Screening of crystals that contain lead for a set minimum direct gap

This search looks among 14 crystals that contain lead for a minimum direct gap of 1.570 eV, within 0.100 eV, calculating one candidate at a time with PBEsol in Quantum ESPRESSO 7.5. Values of the mean nearest-neighbour distance from earlier calculations are collected below for all candidates.

```
candidate           mean nearest-neighbour distance (Å)
Sr2ZrPbO6 (I4/m)                                 2.1835
Sr2MoPbO6 (Fm-3m)                                2.1735
Ga2PbO4 (Cc)                                     1.9063
Ba3Ta2PbO9 (P-3m1)                               2.1661
Ca2PbO4 (I4/mmm)                                 2.1082
CdPbSe2 (R3m)                                    2.7085
HfTiPb3O7 (I4mm)                                 2.1147
Sc2ZrPbO6 (R32)                                  2.0478
GePbTeSe (R3m)                                   2.9130
PbF2 (Pnma)                                      2.4233
CsPbI3 (P4/mbm)                                  3.3018
BaSrTiPbO6 (F-43m)                               2.1568
PbZrO3 (Pbam)                                    2.1487
Pb3Te2Se (P-6m2)                                 3.1531
```

Guiding the choice here is a trend from earlier results for crystals that contain lead, in which a larger mean nearest-neighbour distance mostly comes with a smaller minimum direct gap.

1. GePbTeSe is the first candidate. Its minimum direct gap is 0.381 eV.
2. PbF2 follows, as its mean nearest-neighbour distance of 2.4233 Å is smaller and the last result was too low. The result is 4.461 eV.
3. From a linear estimate through the last two results, the target lies near a mean nearest-neighbour distance of 2.7703 Å. The closest remaining candidate is CdPbSe2, at 2.7085 Å, giving 1.525 eV.

That value lies within the tolerance, and the search among crystals ends here after three runs.